Search over 13 crystals that contain antimony for a maximum atomic spin moment of 3.01 μB within 0.20 μB. Method: PBE+U in VASP 6.6.1, one candidate per run.

Known volumes per atom of the candidates, from earlier calculations:

```
candidate           volume per atom (Å³)
Eu3Cu3Sb4 (I-43d)                   24.8
NaNi2SbO4 (P4/nmm)                  15.2
Mn3SbF12 (Im-3m)                    16.9
Sr4Fe6SbO12 (Fmm2)                  20.8
Gd3Au3Sb4 (I-43d)                   25.1
V2InSbO6 (P1)                       12.3
GaNi2SbO6 (R3)                      10.7
LiCo2SbO4 (P4/nmm)                  13.2
Cs2V2Sb2O7 (P-3m1)                  22.5
CsNi4SbO7 (Cc)                      13.2
VMn6SbO12 (C2/m)                    10.9
V2BiSbO8 (Imm2)                     12.4
SrCrSbO4 (Pnma)                     17.1
```

The choice is guided by earlier results for crystals that contain antimony: a larger volume per atom mostly means a larger maximum atomic spin moment.

For GaNi2SbO6, tried first, the maximum atomic spin moment comes out at 1.77 μB. Below the target, so a larger volume per atom is needed: LiCo2SbO4, at 13.2 Å³, gives 2.65 μB. The result is too low. NaNi2SbO4, with the larger volume per atom of 15.2 Å³, follows and gives 1.78 μB. NaNi2SbO4 contradicts the rule of thumb, moving away from the target. The volume per atom is not all that counts, and the search goes on. To raise the result, the next crystal has a larger volume per atom: SrCrSbO4, at 17.1 Å³. Its calculation gives 2.88 μB. So this crystal is the one sought.